**Setting the density of ZnS (R3m) through the biaxial strain in the (0001) plane**

The aim here is to find the biaxial strain in the (0001) plane at which ZnS (R3m) has a density of 4.26 g/cm³, within 0.01 g/cm³, using PET-OMAD-S calculations in UPET. No intermediate settings are available, as runs are limited to -0.8, 0, +0.8 and +1.6 %.

The search begins with a run at +1.6 %. The result is 4.11 g/cm³. Because stretching a crystal usually lowers its density and the current value is too low, the workflow selects +0.8 % as the next setting. It returns 4.16 g/cm³. A straight line through the last two runs reaches the target at about -0.80 %. The nearest available setting is -0.8 %, which gives 4.26 g/cm³. As this falls within the tolerance, the search is complete after three runs.